**Band gap among crystals of space group Pm**

This entry seeks, among 11 crystals of space group Pm, one with a band gap of 2.828 eV, within 0.100 eV. The band gap is calculated for one candidate at a time with G0W0@PBEsol in VASP 6.6.1. The geometries used here come from an earlier relaxation with PBE. The table lists the candidates with their known mean atomic masses.

| candidate | mean atomic mass (u) |
|---|---|
| ScAl2GaN4 | 28.08 |
| TaSbO5 | 54.67 |
| MgZn2CdO4 | 41.43 |
| Ga3AlN4 | 36.52 |
| Al3InN4 | 31.47 |
| Al2GaSb2As | 73.69 |
| WSnO5 | 54.65 |
| GaAl3N4 | 25.84 |
| AlGa2BP4 | 37.64 |
| SiGeSn2O8 | 38.84 |
| Ga3AlAs4 | 66.98 |

Earlier results for crystals of space group Pm show that those with a higher mean atomic mass mostly have a smaller band gap. This guides the choice among the candidates.

For Ga3AlAs4, the first candidate, the calculation gives 1.040 eV.

With the result too low, MgZn2CdO4 is chosen for its lower mean atomic mass of 41.43 u. It returns 1.564 eV.

The value is below the target. A candidate with a lower mean atomic mass, GaAl3N4 at 25.84 u, gives 4.796 eV.

From a linear estimate the target lies near a mean atomic mass of 35.33 u. Among the candidates left, Ga3AlN4 at 36.52 u is closest. It returns 3.418 eV.

Joining the two latest results by a straight line points to a mean atomic mass of roughly 41.09 u. SiGeSn2O8, with 38.84 u, is nearest among those left and yields 2.850 eV.

This is the crystal the search was looking for, found after five runs.